The question was at which biaxial strain in the (001) plane TiRh (P4/mmm) would have a density of states near the Fermi level of 1.35 states/eV per atom, to within 0.01 states/eV per atom. Calculations with PBE in CP2K 2026.2 were used to answer it. For this question, the available settings were 0, +1.2, +2.4 and +3.6 %, and each run used one of these values.

I started at 0 %, which gave 1.24 states/eV per atom.
With the first result too low at the outermost setting, only one direction was left to search. I then ran +1.2 %, and it gave 1.27 states/eV per atom.
The last two runs, joined by a straight line, pointed to about +4.4 %. Since the nearest available setting was +3.6 %, the run was made there. It gave 1.38 states/eV per atom.
From a straight line through the two most recent runs, the target lay at about +2.9 %. The next run was made at +2.4 %, the nearest available setting, and gave 1.31 states/eV per atom.
The results for +2.4 % and +3.6 %, two neighbouring settings, bracketed 1.35 states/eV per atom, but neither was close enough. The search therefore ended without a match. +3.6 % was the closest, giving 1.38 states/eV per atom, and a straight line between the two points crossed the target near +3.1 %.